### A hunt through crystals that contain phosphorus for a given minimum direct gap

Which of 9 crystals that contain phosphorus has a minimum direct gap of 1.85 eV, within 0.07 eV? We calculate the minimum direct gap for one candidate at a time, with HSE06 in VASP 6.6.1. The atom positions and cell shapes come from an earlier relaxation with r2SCAN. One property is known from the start: the mean atomic mass. The table lists it for every candidate.

| candidate | structure | mean atomic mass (u) |
|---|---|---|
| Al3Ga2As3P2 | R3m | 51 |
| TiP2S6 | Fdd2 | 34 |
| CuPN2 | I-42d | 31 |
| Mg3AsP | Cmme | 36 |
| Sn3P4 | P-43m | 69 |
| Ga2In4As3P3 | P3m1 | 76 |
| Ga3InP4 | P-4m2 | 56 |
| B4BiP3 | Amm2 | 43 |
| Al2InBiP2 | Cm | 73 |

Among crystals that contain phosphorus, a higher mean atomic mass mostly goes with a smaller minimum direct gap, according to earlier results. The search uses this to pick the next candidate. For Al2InBiP2, the first candidate, the minimum direct gap is 1.16 eV. To bring the value up, we need a lower mean atomic mass. Ga3InP4 has 56 u and gives 2.24 eV. The result is above the target. We turn to a crystal with a higher mean atomic mass: Sn3P4, at 69 u. Its result is 1.57 eV. The search ends here without a match. Going by the results so far and the rule behind the search, the wanted crystal should have a mean atomic mass between 56 u and 69 u. None of the untried candidates falls in that range. The closest result came from Sn3P4, at 1.57 eV.